**Crystals of space group Fm-3m that contain chlorine: search for a given density**

Goal: find among 11 crystals of space group Fm-3m that contain chlorine a crystal whose density is 4.587 g/cm³, within 0.060 g/cm³. Each candidate was calculated separately with MACE-MPA-0 in MACE 0.3.16. Each candidate's mean atomic mass was available before the search:

\begin{tabular}{lr}
\hline
candidate & mean atomic mass (u) \\
\hline
Cs2MoCl6 & 63.83 \\
Li6MnCl8 & 25.35 \\
K2PtCl6 & 54.00 \\
Li6CoCl8 & 25.61 \\
Rb2PtCl6 & 64.30 \\
Li6HgCl8 & 35.06 \\
K3ScCl6 & 37.50 \\
Tl2SnCl6 & 82.24 \\
Cs2LiYCl6 & 57.44 \\
Li6CuCl8 & 25.92 \\
Cs2PtCl6 & 74.84 \\
\hline
\end{tabular}

For crystals of space group Fm-3m that contain chlorine, earlier results indicated that the density is mostly higher where the mean atomic mass is higher. The choice was guided by this. For Cs2PtCl6, the first candidate, the result was 3.655 g/cm³. The result fell short of the target, so we went to Tl2SnCl6, whose mean atomic mass of 82.24 u is higher. It gave 4.597 g/cm³. That matched the target of 4.587 g/cm³, and no further crystals were checked.